# Tuning the density of MgGeN2 (R3m) by biaxial strain in the (0001) plane

Problem: for MgGeN2 (R3m), which biaxial strain in the (0001) plane brings the density to 4.184 g/cm³ within 0.020 g/cm³? Each trial is a PBEsol calculation in VASP 6.6.1. The available settings are limited to -2.4, -1.2, 0, +1.2 and +2.4 %.

Run 1, at 0 %, gives 4.334 g/cm³. The value is too high. We know that stretching a crystal usually lowers its density, so +1.2 % is the setting to try, and it yields 4.252 g/cm³. By a straight line through the last two runs, the target lies at about +2.2 %. Running +2.4 %, the closest available, yields 4.172 g/cm³. Close enough to 4.184 g/cm³, within the tolerance. Done.